### Target lattice parameter a of GeSn (I-4m2): determination of the pressure

The pressure is sought at which GeSn (I-4m2) has a lattice parameter a of 5.3659 Å within 0.0080 Å. Each run is an r2SCAN calculation in VASP 6.6.1. The accessible settings are limited to 0, 2, 4 and 6 GPa.

The search begins at 0 GPa, giving 5.4775 Å. The value so far is too high. Since pressure usually shortens the lattice parameters, the next setting is 2 GPa, which gives 5.4307 Å. The last two runs, joined by a straight line, reach the target at about 4.8 GPa. The run at 4 GPa, the nearest setting, yields 5.3885 Å. A straight line through the last two runs reaches the target at about 5.1 GPa. The nearest available setting, 6 GPa, gives 5.3491 Å. No setting meets the tolerance. The target 5.3659 Å lies between the results for 4 GPa and 6 GPa, but neither is close enough. The nearest is 6 GPa, with 5.3491 Å. Linear interpolation reaches the target at about 5.1 GPa.